At which share of Si replaced by Sn does Si (diamond) have a bulk modulus of 43.15 GPa, to within 2.00 GPa? Calculations with WC in SIESTA are used to answer this. The available settings are 0, 37.5, 50, 75 and 100 %, and runs at settings in between are not possible.

At 0 %, the first result is 91.75 GPa. Starting from an end setting gave a result that is too high. The search therefore proceeds in the one direction left open, to 50 %, where the result is 58.97 GPa.

Next, 75 % is chosen as the setting nearest to 74 %, where a straight line through the last two runs meets the target. It gives 48.83 GPa. Using a straight line through the two latest results gives about 89 %, and the run at 100 %, the nearest setting, gives 42.59 GPa. Here the result falls within the tolerance around the target 43.15 GPa, and the search ends.